**Finding a crystal with a chosen formation energy among crystals of space group R-3c**

Among 10 crystals of space group R-3c, we search for one whose formation energy is -1.88 eV/atom within 0.03 eV/atom. The candidates are calculated one by one with PBE+U, using VASP 6.6.1.

The mean atomic mass is known beforehand for all candidates and is given in the following table.

```
candidate,mean atomic mass (u)
LaNiO3,49.12
Rb4EuCl6,64.23
Sr3TiFeO6,42.05
Ba3MnPtO6,68.91
CaMn3PtO6,45.09
Sr3MnRuO6,46.81
GdBe6AlAu3,75.38
Sr3CrNiO6,42.69
Sr3VPdO6,46.93
Ca3VRhO6,33.64
```

To choose among the candidates, we relied on a trend seen in earlier results for crystals of space group R-3c: a higher mean atomic mass mostly comes with a higher formation energy.

1. First we calculate GdBe6AlAu3 and obtain -0.14 eV/atom.
2. The result is above the target. We therefore pick CaMn3PtO6, whose mean atomic mass is lower at 45.09 u, and obtain -1.83 eV/atom.
3. A straight-line estimate through the latest two results gives a mean atomic mass of about 44.19 u. Of the candidates not yet calculated, Sr3CrNiO6 lies nearest, at 42.69 u, and yields -2.53 eV/atom.

After three runs, the search ends without a match. The results so far and the rule that guided the search both point to a wanted crystal with a mean atomic mass between 42.69 u and 45.09 u, but none of the candidates not yet tried falls in that range. The closest result was that of CaMn3PtO6, at -1.83 eV/atom.